# Searching crystals that contain antimony for a given transverse speed of sound

In this exercise I search 10 crystals that contain antimony for a transverse speed of sound of 3.63 km/s, within 0.04 km/s, calculating one candidate at a time with r2SCAN in GPAW 26.7.0. Here is the mean nearest-neighbour distance of each candidate, as known from previous calculations.

```
candidate	structure	mean nearest-neighbour distance (Å)
Al2SbAs	P3m1	2.533
YSb	rock salt	3.102
YPdSb	half-Heusler	2.848
Ga3SbAs2	P3m1	2.487
CsNa2Sb	Heusler	3.495
Ga3InSb3As	P3m1	2.610
NbFeSb	half-Heusler	2.567
ScPdSb	half-Heusler	2.748
Al4SbAsP2	P-42m	2.443
Ga2InSb3	P3m1	2.695
```

Earlier results for crystals that contain antimony show that those with a larger mean nearest-neighbour distance mostly have a lower transverse speed of sound. I use this to choose the next candidate. For YSb, the first candidate, I get a transverse speed of sound of 2.62 km/s. Since the value is too low, I move to Al2SbAs, whose mean nearest-neighbour distance is smaller at 2.533 Å. The result is 3.02 km/s. This is too low, so I take a crystal with a smaller mean nearest-neighbour distance next: Al4SbAsP2, whose mean nearest-neighbour distance is 2.443 Å. It gives 3.66 km/s. This is the crystal I was looking for, so the search ends after three runs.